We calculate the volume per atom of 14 crystals of four elements with PET-OMat-S+D3(BJ) in UPET 0.3.1, one candidate at a time, until one comes within 0.7 Å³ of 18.2 Å³.

To guide the choice, here is the known mean atomic mass of each candidate.

```
candidate	mean atomic mass (u)
WMo3Se2S6 (P3m1)	68.50
Sc2GaIn2N5 (Cm)	45.93
InSb3Te4Se2 (Cm)	114.84
YScGaN3 (P3m1)	40.93
ZnCd2SeS2 (Imm2)	72.22
LiVPO5 (C2/m)	21.11
BaZr2PbO6 (Pmm2)	62.30
Y3Sc2InN6 (P3m1)	46.29
YInSe2S (R3m)	78.75
Ba2ZrTiO6 (Pmm2)	50.97
LiVPO5 (Aem2)	21.11
Ca3Ag3As2P (P-62c)	69.41
AlGa3Bi2Sb2 (C2)	112.20
InAgSeS (I2_12_12_1)	83.43
```

Previous results for crystals of four elements show volume per atom mostly increasing with mean atomic mass, so the candidates are chosen with that in mind.

To begin, we calculate Ca3Ag3As2P and obtain 20.2 Å³. That is too high, so we move to a crystal with a lower mean atomic mass: BaZr2PbO6, at 62.30 u. It gives 14.8 Å³. A linear estimate from the last two results points to a mean atomic mass of roughly 66.78 u. We take WMo3Se2S6, at 68.50 u the nearest one left, and obtain 18.0 Å³. Since the value is within the tolerance, this is the crystal the search was meant to find.